The biaxial strain in the (010) plane is sought at which the volume per atom of In5As3P2 (Imm2) comes to 27.020 Å³, to within 0.040 Å³. Runs use LDA with CP2K. Calculations are available only at -0.75, 0, +0.75 and +1.5 %.

The search begins at 0 % with a result of 26.509 Å³.

The value so far is too low. Since stretching a crystal usually gives it more volume, the next run uses +0.75 %, which gives 26.761 Å³.

The last two results, joined by a straight line, point to about +1.52 %. At +1.5 %, the nearest setting, the result is 27.023 Å³.

This value is close enough to 27.020 Å³, so no further runs are needed. Total: three runs.